I am searching for the biaxial strain in the (0001) plane that brings the band gap of CsTlPb2F6 (R3) to 3.347 eV, within 0.007 eV. Each run is a PBE calculation in GPAW. I can only run the calculations at -1, -0.5, 0, +0.5 and +1 %.

The first run, at 0 %, gives 3.419 eV. That is too high, and one run does not tell me which way to go, so I made a second run at −1 %. It gives 3.349 eV. This is within tolerance, so the search ends after two runs.